Finding the right effective electron mass among crystals of two elements

We have 11 crystals of two elements to choose from. We want one with an effective electron mass of 0.445 mₑ, give or take 0.010 mₑ. Each candidate is calculated in turn with LDA in SIESTA. The table below lists the band gap for every candidate, taken from earlier calculations.

```
candidate           band gap (eV)
BN (Fmm2)                     3.0
GeO2 (P6_222)                 3.0
Ge3N4 (P31c)                  2.4
MgS (Cmcm)                    2.3
AgCl (rock salt)              0.8
In2O3 (Pbcn)                  0.9
Na2O (Pn-3m)                  0.7
In2O3 (R-3c)                  1.1
SnC (P6_3mc)                  1.2
CdTe (zinc blende)            0.7
SrTe (rock salt)              1.8
```

Earlier results give us a rule of thumb for crystals of two elements. When the band gap is larger, the effective electron mass is mostly larger too. This guides which candidate we try.

We begin with In2O3 (Pbcn) and get 0.141 mₑ. Too low. The next candidate should have a larger band gap. We choose BN, whose band gap is 3.0 eV, and get 0.454 mₑ. This is the crystal we were looking for.